For Si2N2O (Cmc2_1), the question is what share of Si replaced by Ge gives a band gap of 4.33 eV, within 0.10 eV. Runs at different settings were calculated in VASP with HSE06. A separate method, PBEsol, was used to relax the crystal structures before these calculations were made. Only a fixed set of settings is available for the runs, namely 0, 25, 50, 75 and 100 %.

Starting at 50 %, the calculated value is 5.44 eV.

This is too high, and one run alone does not show which way to go, so a second run is made at 0 %. It gives 6.58 eV.

Following a straight line through the last two points, the target should be reached at about 99 %. At 100 %, the closest setting available, the result is 4.38 eV.

The run at 100 % gives 4.38 eV, which is close enough to 4.33 eV. This took three runs.

To make the steps easier to follow, every run described above is listed in the table below in the order it was made.

| share replaced (%) | band gap (eV) |
|---|---|
| 50 | 5.44 |
| 0 | 6.58 |
| 100 | 4.38 |